# Crystals of space group Pm-3m: selection of a crystal with a given volume per atom

The aim is to identify which of 13 crystals of space group Pm-3m has a volume per atom of 28.16 Å³, within 1.00 Å³. The volume per atom is calculated for one candidate at a time with r2SCAN in VASP 6.6.1.

The mean atomic mass is known for all candidates, as shown in the table.

```
candidate,mean atomic mass (u)
Mo,95.95
Sn,118.71
Bi,208.98
TaAl3Cd,74.86
B,10.81
Y,88.91
As,74.92
Au,196.97
W3N4,86.79
Na3SF,24.01
Yb,173.05
Cu,63.55
Hf,178.49
```

Earlier results for crystals of space group Pm-3m show that those with a higher mean atomic mass mostly have a larger volume per atom. This is used to guide the choice of candidates.

1. Starting with Yb, a value of 35.02 Å³ was obtained.
2. To bring the value down, the search moved to a lower mean atomic mass: Sn, with 118.71 u, gave 28.50 Å³.

This is within the tolerance of the target, so this crystal is the one sought, and the search was ended after two runs.